### Tuning the mean nearest-neighbour distance of LaLuMgO4 (Aem2) by pressure

At what pressure would the mean nearest-neighbour distance of LaLuMgO4 (Aem2) reach 2.069 Å, within 0.001 Å? Calculations with r2SCAN in VASP 6.6.1 were used to find out. Only a fixed set of settings was available for the simulations: 0, 2, 4 and 6 GPa.

The first run, at 4 GPa, gave 2.062 Å. With the current value too low, the search drew on a basic fact: pressure usually brings the atoms closer together. Following it, the next run was made at 0 GPa and gave 2.075 Å. The last two runs, joined by a straight line, pointed to roughly 1.8 GPa. At 2 GPa, the closest setting on offer, the result was 2.068 Å. That was close enough to 2.069 Å, and the search ended after three runs.